The goal is a maximum zone-centre phonon frequency without LO shift of 1139.6 cm⁻¹ for YHSe (P-6m2), give or take 2.0 cm⁻¹. The question is what strain along [11-20] under uniaxial stress gets there. We use LDA calculations in VASP 6.6.1 to find out. Runs were possible at a fixed set of settings only. These were -2.4, -1.2, 0, +1.2 and +2.4 %.

The search begins at −1.2 %, with a result of 1176.4 cm⁻¹. The result is above the target. We need a second point to learn the direction. At 0 %, we get 1139.7 cm⁻¹. That is within the tolerance, and the search ends.